Using PBEsol in Quantum ESPRESSO, we determine at which pressure the lattice parameter c of TaAl3 (I4/mmm) comes to 8.42 Å, within 0.01 Å. Calculations are available only at the following settings: 0, 4, 8 and 16 GPa.

A first calculation at 0 GPa yields 8.50 Å. Because pressure usually shortens the lattice parameters, a result that is too high tells us which side to search on. The next run uses 8 GPa and gives 8.35 Å. A straight line through the last two runs reaches the target at about 4.3 GPa. The nearest available setting is 4 GPa, which gives 8.42 Å. That result is close enough to the target of 8.42 Å, and no further runs are needed.